This page tracks a search among 11 crystals that contain molybdenum. The goal is an elastic constant C12 of 39.35 GPa, give or take 0.90 GPa. Candidates are calculated one by one with rev-vdW-DF2 in VASP.

The formation energy of every candidate is already known from earlier calculations. Here they are.

| candidate | formation energy (eV/atom) |
|---|---|
| MoTeSe (P-6m2) | −0.4415 |
| WMoO4 (P-6m2) | −2.0744 |
| WMoSe4 (P-6m2) | −0.6168 |
| WMoSe2S2 (P3m1) | −0.7978 |
| MoSe2 (P6_3/mmc) | −0.6825 |
| WMoS4 (P-6m2) | −1.0041 |
| WMo3Te6Se2 (P-6m2) | −0.2921 |
| MoS2 (P6_3/mmc) | −1.0393 |
| WMo3S8 (P-6m2) | −1.0217 |
| MoTeSe (P6_3mc) | −0.4478 |
| W3MoTe3Se5 (P3m1) | −0.3784 |

Among crystals that contain molybdenum, a higher formation energy mostly goes with a lower elastic constant C12. This comes from earlier results. It helps us pick the next candidate.

For WMo3Te6Se2, the first candidate, we get 31.22 GPa.

Below target. The next choice is W3MoTe3Se5, with a lower formation energy of −0.3784 eV/atom. Its result is 33.51 GPa.

The value falls short. MoTeSe (P6_3mc) has a lower formation energy, namely −0.4478 eV/atom. We calculate it and get 35.31 GPa.

This is too low. So we pick a crystal with a lower formation energy: WMoSe4, at −0.6168 eV/atom. It gives 39.92 GPa.

This crystal matches the target within the tolerance. The search is done.